The question for this entry: which of 8 tantalum-doped crystals has a substitution energy of -0.46 eV, within 0.05 eV? We calculate the substitution energy with PBEsol in Quantum ESPRESSO, one candidate at a time.

Before starting, it helps to have the change in volume per atom of each candidate at hand. These values come from earlier calculations:

| candidate | crystal structure | defect | change in volume (%) |
|---|---|---|---|
| ZrAl3 | I4/mmm | Ta-doped, cell of 32 atoms | -1.2 |
| ZrHf | WC type | Ta-doped, +2% biaxial strain in the (0001) plane, cell of 36 atoms | -0.4 |
| Ti5Ge3 | P6_3/mcm | Ta-doped, cell of 32 atoms | 0.5 |
| NbB2 | P6/mmm | Ta-doped, +1.2% biaxial strain in the (0001) plane, cell of 24 atoms | 0.0 |
| W3Mo4 | R3m | Ta-doped, cell of 28 atoms | 0.3 |
| NbSiC2 | P3m1 | Ta-doped, cell of 36 atoms | 0.0 |
| AlRu2Mo | Heusler | Ta-doped, cell of 32 atoms | 0.4 |
| HfWO5 | Cc | Ta-doped, cell of 28 atoms | 0.2 |

Earlier results tell us that for tantalum-doped crystals, the substitution energy is mostly lower when the change in volume per atom is larger. That guides the choice here.

We begin with Ta-doped NbSiC2 and obtain -0.13 eV. The result is above the target. We move to a larger change in volume per atom and pick Ta-doped W3Mo4 (0.3 %), which gives -0.49 eV. That is within the tolerance, so this is the crystal we were looking for.